# Strain along [110] under uniaxial stress required for a target mean nearest-neighbour distance in InP (zinc blende)

This search looks for the strain along [110] under uniaxial stress that gives InP (zinc blende) a mean nearest-neighbour distance of 2.555 Å, with a tolerance of 0.001 Å. All runs use PBE in GPAW. Runs are available only at -3, -2, -1 and 0 %.

The first run, at 0 %, gives 2.575 Å. So far the value was too high. The next setting, -1 %, lies on the side indicated by the fact that stretching a crystal usually moves its atoms apart. Its result was 2.568 Å. By a straight line through the two latest values, the target lies at about -2.9 %. At -3 %, the nearest setting, the result is 2.555 Å. After three runs, the setting -3 % gives 2.555 Å, which meets the target of 2.555 Å.